The biaxial strain in the (0001) plane at which the effective hole mass of LaLuSc2O6 (P-3m1) reaches 1.854 mₑ, within 0.005 mₑ, was sought by calculations at the PBE level with VASP. For this search, computations are limited to the settings -0.5, 0, +0.5 and +1 %.

The search was started at 0 %. The result was 1.890 mₑ. The first value lies above the target. To establish which way to proceed, a second run was carried out at +1 %. The result was 1.954 mₑ. A straight line through the last two runs reaches the target at about −0.56 %. The nearest available setting, −0.5 %, was used next and gave 1.852 mₑ. The target of 1.854 mₑ is thus met within the tolerance, and the search is ended after three runs.